The task is to locate the biaxial strain in the (0001) plane for which the in-plane stress of Zr2Al4C5 (R-3m) equals −3.571 GPa, with a tolerance of 0.700 GPa. All runs use PBEsol in VASP. Calculations are available only at -1.5, -0.75, +0.75 and +1.5 %, so the question can be answered only for these settings.

The search begins at +1.5 %, where the result is 6.611 GPa. As the result is too high and more stretching needs more tensile stress, the search moves to −0.75 %. That run gives −3.634 GPa.

Since the target of −3.571 GPa is met within the tolerance, the search stops here. An interpolation between the calculated points places exactly −3.571 GPa at about −0.736 %.